## A prescribed density for Si2Sn3Pb3 (Pmm2) and the pressure required to reach it

The pressure at which the density of Si2Sn3Pb3 (Pmm2) attains 6.319 g/cm³, to within 0.020 g/cm³, is to be determined. For this purpose, calculations are carried out with PET-OMat-S using UPET. The settings open to calculation are restricted to 0, 0.5, 1 and 2 GPa.

The search is begun at 0 GPa, where 6.237 g/cm³ is obtained. Because the current result is too low and pressure raises the density, the search proceeds to 1 GPa. The value found there is 6.399 g/cm³. A linear estimate from the last two runs places the target at about 0.51 GPa. The run is therefore made at 0.5 GPa, the nearest available setting, and yields 6.320 g/cm³. The deviation from the target of 6.319 g/cm³ is within the tolerance, so the search stops here, after three runs in all.